**Screening of crystals that contain indium for volume per atom**

For 10 crystals that contain indium, the question is which one reaches a volume per atom of 11.089 Å³ within 0.500 Å³. One candidate after another is calculated with PBEsol, using VASP. The table below gives the mean atomic mass of each candidate, which is available in advance.

```
candidate      structure  mean atomic mass (u)
ScIn3B2N6             Cm                  41.3
Ga2InSbN2           Imm2                  67.3
AlGaInN3            C2/m                  42.3
ZnAlInSe4            I-4                  74.7
Al5Ga2InN8            Cm                  31.3
MgIn2Si2            P4mm                  62.0
Al2GaInSbAsP2         Pm                  62.1
AlInCu2Sn2O8        C2/m                  45.3
Ga3InB2As6          P3m1                  66.3
GaIn3BiAs3          Amm2                 106.0
```

Guided by earlier results for crystals that contain indium, in which a higher mean atomic mass mostly came with a larger volume per atom, the search picks its candidates accordingly. The search starts with Ga2InSbN2, whose volume per atom is found to be 16.911 Å³. This is too high, so a crystal with a lower mean atomic mass comes next: AlInCu2Sn2O8, whose mean atomic mass is 45.3 u. It gives 11.914 Å³. The last two results, on a straight line, point to a mean atomic mass near 41.7 u. Among the candidates not yet calculated, ScIn3B2N6 (41.3 u) lies nearest and gives 11.627 Å³. The value is above the target. Moving to a lower mean atomic mass, the search turns to Al5Ga2InN8 (31.3 u), which gives 11.256 Å³. In total four runs were needed to find the crystal that was looked for.